We ask at which biaxial strain in the (0001) plane the density of TaMoSiC (R3m) reaches 9.608 g/cm³, within 0.008 g/cm³, and answer this with r2SCAN calculations in VASP 6.6.1. Calculations are available only at the following settings: -0.8, 0, +0.8 and +1.6 %.

The first run, at +0.8 %, gives 9.654 g/cm³.

The current value is too high, and the physics offers a clear guide here: stretching a crystal usually lowers its density. Following this, the search turns to +1.6 %, where the value is 9.609 g/cm³.

This meets the target of 9.608 g/cm³ within the tolerance, which concludes the search after two runs.